## Searching crystals that contain mercury for a wanted maximum zone-centre phonon frequency without LO shift

Out of 10 crystals that contain mercury, which one has a maximum zone-centre phonon frequency without LO shift of 576.79 cm⁻¹ (within 20.00 cm⁻¹)? To find out, we calculated the maximum zone-centre phonon frequency without LO shift for the candidates one after the other, using MACE-MPA-0 in MACE 0.3.16.

Here are the mean nearest-neighbour distances of all the candidates, as found in earlier calculations.

```
candidate    structure  mean nearest-neighbour distance (Å)
Ba2HgGeO5         Pmm2                                2.139
Zr4CoHg           I422                                2.814
Hg3SiO5         P4/nmm                                1.950
Zn2HgSe3    I2_12_12_1                                2.569
Hg4SnS5           R-3m                                2.777
ZnHg3Se2S2        P3m1                                2.560
ZnHgS2            P3m1                                2.415
MgZn2HgTe4       P-4m2                                2.738
HgOs4Pb          P-6m2                                2.629
MgHgSn2As4         I-4                                2.655
```

To pick candidates, we used a trend from earlier results for crystals that contain mercury. There, a larger mean nearest-neighbour distance mostly comes with a lower maximum zone-centre phonon frequency without LO shift.

For MgZn2HgTe4, our first candidate, we get a maximum zone-centre phonon frequency without LO shift of 255.69 cm⁻¹. This is lower than we want, so we went to ZnHg3Se2S2, whose mean nearest-neighbour distance of 2.560 Å is smaller. We get 260.44 cm⁻¹. Since this is too low, the next candidate should have a smaller mean nearest-neighbour distance. We chose Ba2HgGeO5 (2.139 Å) and got 737.93 cm⁻¹. The value is above the target, so we picked ZnHgS2, which has a larger mean nearest-neighbour distance (2.415 Å). Its result is 300.92 cm⁻¹. So the search stops here. To reach the target of 576.79 cm⁻¹, the mean nearest-neighbour distance would need to lie between 2.139 Å and 2.415 Å, judging from our results and the rule behind the search. None of the untried candidates has a mean nearest-neighbour distance in that window. The nearest result came from Ba2HgGeO5, at 737.93 cm⁻¹.